Finding the biaxial strain in the (001) plane that gives Cs2PdI6 (I4/mmm) a desired in-plane stress

Suppose we need the in-plane stress of Cs2PdI6 (I4/mmm) to be −0.37 GPa, within 0.03 GPa. Calculations with PBEsol in CP2K tell us which biaxial strain in the (001) plane achieves this. Calculations are available only at the following settings: -1, -0.5, +0.5 and +1 %.

The first run, at −0.5 %, gives −0.18 GPa. With the result too high, we can rely on a simple physical fact: more stretching needs more tensile stress. The setting that this suggests next is −1 %, and it gives −0.37 GPa. This is within the tolerance, so the search ends here after two runs.